We have 12 crystals of space group I-43m and want the one whose band gap is 3.049 eV, give or take 0.080 eV. Each candidate is calculated separately with PBEsol in GPAW.

The mean nearest-neighbour distance of every candidate is available from previous calculations, listed below.

```
candidate  mean nearest-neighbour distance (Å)
Na3SbSe4                                  2.70
Na3BiSe4                                  2.78
Na3PSe4                                   2.51
Na3SbS4                                   2.56
Na3PS4                                    2.35
K3SbTe4                                   3.00
Na3SbO3                                   2.14
Na3AsS4                                   2.44
Na3AsSe4                                  2.59
VTl3S4                                    2.48
K3SbS4                                    2.65
VTl3Se4                                   2.59
```

Looking at earlier results for crystals of space group I-43m, the ones with a larger mean nearest-neighbour distance mostly show a smaller band gap, so the mean nearest-neighbour distance serves as a guide in the choice.

First up is Na3SbSe4, with a band gap of 0.879 eV. The result is below the target, so I moved to a crystal with a smaller mean nearest-neighbour distance, namely Na3SbO3 (2.14 Å). That gives 3.060 eV. So this crystal is the one, found after two runs.